From 9 crystals of space group P-6m2, a crystal with a transverse speed of sound of 3.131 km/s, within 0.090 km/s, was sought. Each candidate was calculated individually with PET-OMat-S in UPET. For each candidate, the mean nearest-neighbour distance was already available from earlier calculations and is listed here.

```
candidate    mean nearest-neighbour distance (Å)
Co2SeS                                     2.381
NiRu3                                      2.596
Cr2BiSb                                    2.778
Ta2Nb3C5                                   2.274
W3Mo2N5                                    2.177
Nb3MoN4                                    2.217
HfCo6Si3Ge3                                2.390
BaScSiH                                    2.538
V5W2N7                                     2.098
```

Earlier results for crystals of space group P-6m2 had shown a tendency for those with a larger mean nearest-neighbour distance to have a lower transverse speed of sound, and the search made use of this.

1. Starting with Cr2BiSb, we obtained 2.106 km/s.
2. The result was too low, so a crystal with a smaller mean nearest-neighbour distance was chosen next: BaScSiH, with a mean nearest-neighbour distance of 2.538 Å. It gave 2.584 km/s.
3. According to a linear estimate, the target corresponded to a mean nearest-neighbour distance of about 2.263 Å. The next candidate was Ta2Nb3C5 (2.274 Å), which gave 3.147 km/s.

With this result, the crystal that was looked for had been found.